**Searching crystals of space group Pmm2 for a crystal of given mean nearest-neighbour distance**

The task is to find which of 10 crystals of space group Pmm2 reaches a mean nearest-neighbour distance of 2.5764 Å ±0.0200 Å. Candidates are run one by one with PBE in VASP 6.6.1. For all candidates the mean atomic mass is known already:

| candidate | mean atomic mass (u) |
|---|---|
| AlInSbP | 73.63 |
| TaWMo2As4 | 107.05 |
| Si4Sn3C | 60.06 |
| BaTiSO2 | 49.85 |
| Co2PtRuSi8 | 53.22 |
| LiZr2AlO6 | 31.24 |
| ZnHgTeSe | 118.14 |
| ZnCd3Se4 | 89.81 |
| Co5Cu3 | 60.66 |
| Ca2ZrSnO6 | 38.61 |

Among crystals of space group Pmm2, those with a higher mean atomic mass have mostly had a larger mean nearest-neighbour distance in earlier results. That guides which candidate to try.

I started with Ca2ZrSnO6. Its mean nearest-neighbour distance comes out as 2.1065 Å.

As the value fell short of the target, TaWMo2As4, whose mean atomic mass is higher at 107.05 u, was calculated next and gave 2.5735 Å.

So this one matches 2.5764 Å, and the search ends here.